**Screen of crystals of space group P-4m2 by minimum direct gap**

This section looks for a crystal among 12 crystals of space group P-4m2 whose minimum direct gap is 1.71 eV, within 0.09 eV. Candidates are calculated one after another with LDA in Quantum ESPRESSO.

Listed below is the volume per atom of the candidates, as found in earlier calculations.

| candidate | volume per atom (Å³) |
|---|---|
| CdPbS2 | 28.5 |
| AlBN2 | 7.9 |
| ScInN2 | 14.4 |
| MgZnS2 | 20.1 |
| ZrGeO4 | 10.3 |
| Zn3CdS4 | 19.8 |
| ZrHfO4 | 10.7 |
| TaAlO4 | 9.5 |
| Zn3CdSe4 | 22.9 |
| MgPbS2 | 27.2 |
| Ga2AsP | 20.8 |
| GaInN2 | 12.9 |

Earlier results for crystals of space group P-4m2 show that those with a larger volume per atom mostly have a smaller minimum direct gap. This guides the choice of candidates.

The first candidate is Zn3CdSe4, and its minimum direct gap comes out as 0.91 eV.

That is too low, so a crystal with a smaller volume per atom comes next: Zn3CdS4, with 19.8 Å³. It gives 1.65 eV.

That makes it the crystal sought, and the search stops after two runs.